Goal: a density of 6.85 g/cm³, within 0.10 g/cm³, among 13 crystals of space group Cm that contain sulfur. One candidate per run, calculated with rev-vdW-DF2 in VASP. Each candidate is listed with its known mean atomic mass:

```
candidate     mean atomic mass (u)
Sn2Te3S                     108.71
Zr3SnS8                      54.07
Bi3SbTeSe3S2                117.73
GaIn3Se3S                    85.39
Bi2Sb2Te5S                  133.15
MoSnSe2S2                    72.79
Ti2W2Te7S                   115.72
Ga4TeSeS2                    68.70
In5BiS9                      71.44
ZrHf2TiSe6S2                 86.17
W3TeSe2S3                   103.69
MoPbSe2S2                    87.54
Re2Mo2Se7S                   95.76
```

For crystals of space group Cm that contain sulfur, the density is mostly higher where the mean atomic mass is higher, according to earlier results. The next candidate is chosen on this basis.

Starting with Sn2Te3S, the result is 6.15 g/cm³.

The result lies below the target, so the search moves to a higher mean atomic mass. Bi3SbTeSe3S2, at 117.73 u, gives 6.87 g/cm³.

The search stops here, since this crystal matches 6.85 g/cm³.